At which biaxial strain in the (0001) plane does the density of Co5Cu (P-6m2) reach 9.401 g/cm³, within 0.030 g/cm³? I answer this question with calculations using SevenNet-0 in SevenNet. Calculations are available only at the following settings: -3, -1.5, 0, +1.5 and +3 %.

The run at 0 %, with which I began, gives 9.016 g/cm³. The search has so far produced a value that is too low. As stretching a crystal usually lowers its density, the setting to try next is -3 %. Its result is 9.390 g/cm³. This lies within the tolerance of the target, so I end the search here, after two runs.